# Search over biaxial strain in the (0001) plane for a set density in VSeS (P3m1)

This brief seeks the biaxial strain in the (0001) plane that brings the density of VSeS (P3m1) to 5.113 g/cm³ within 0.007 g/cm³, using PBE+D3(BJ) in the unnamed code. The choice of setting is confined to -0.8, 0, +0.8 and +1.6 %.

First run: 5.163 g/cm³ at 0 %. Current value: too high. As stretching a crystal usually lowers its density, the search turns to +0.8 %, which returns 5.114 g/cm³. That is close enough to 5.113 g/cm³, and the search finishes here.